## Setting the lattice parameter a of InN (rock salt) through the pressure

Using PBE in CP2K, I looked for the pressure that brings the lattice parameter a of InN (rock salt) to 4.7018 Å, to within 0.0050 Å. I should say that runs are possible at 0, 3, 6 and 12 GPa and at nothing in between.

I started at 6 GPa, which gave 4.6749 Å. Up to now the value is too low. It is known that pressure usually shortens the lattice parameters. Following that, the search moves on to 0 GPa, where the result is 4.7298 Å.

A linear estimate from the last two runs gives about 3.1 GPa. The next run was therefore at 3 GPa, the nearest available setting, with a result of 4.7006 Å. This result is close enough to 4.7018 Å, so no further runs are needed. The search took three runs in total.